TaNb2C3 (Immm), density. Want 10.06 g/cm³, within 0.01 g/cm³. Will scan strain along [001] under uniaxial stress. r2SCAN calculations in VASP 6.6.1. Settings are limited to -2.25, -1.5, -0.75 and 0 %. Other values cannot be run.

First calculation at 0 % gives 9.94 g/cm³. -1.5 % is next, because stretching a crystal usually lowers its density and the value so far is too low. It gives 10.02 g/cm³. A line through the last two points hits the target near -2.25 %. Closest option is -2.25 %. Got 10.06 g/cm³. The result is within the tolerance. The search is finished after three runs.